Screening crystals that contain zirconium for a target Young's modulus

Among 8 crystals that contain zirconium, the one with a Young's modulus of 220 GPa, within 9 GPa, was sought by calculating one candidate after another with PET-MAD-S 1.6 in UPET.

The following table gathers the formation energy of the candidates, taken from earlier calculations.

| candidate | formation energy (eV/atom) |
|---|---|
| ZrTa2Au (Ama2) | −0.1293 |
| ZrHf6TiC2N6 (Pm) | −1.7584 |
| ZrHf4C5 (Immm) | −1.1099 |
| Zr4SiGe7 (Cm) | −0.6278 |
| ZrSi3Ge4 (Pm) | 0.0532 |
| Zr4Hf2CN5 (C2/m) | −1.8547 |
| Zr2MoN3 (P-3m1) | −1.3930 |
| Zr2HfTiSi4 (P2_1) | −0.8941 |

The choice of candidates was guided by a trend seen earlier for crystals that contain zirconium: where the formation energy is higher, the Young's modulus is mostly lower.

The search begins with ZrHf4C5, which gives a Young's modulus of 407 GPa. Being too high, the result leads to ZrSi3Ge4, a candidate with a higher formation energy of 0.0532 eV/atom. Its calculation gives 91 GPa. The two most recent results, joined by a straight line, point to a formation energy near −0.4216 eV/atom, and Zr4SiGe7, with −0.6278 eV/atom the closest of those left, gives 173 GPa. A linear estimate from the two latest results places the target near a formation energy of −1.0181 eV/atom, so Zr2HfTiSi4, whose formation energy of −0.8941 eV/atom is the closest among those remaining, is next. It gives 222 GPa. This is the crystal that was sought, and the search ends here.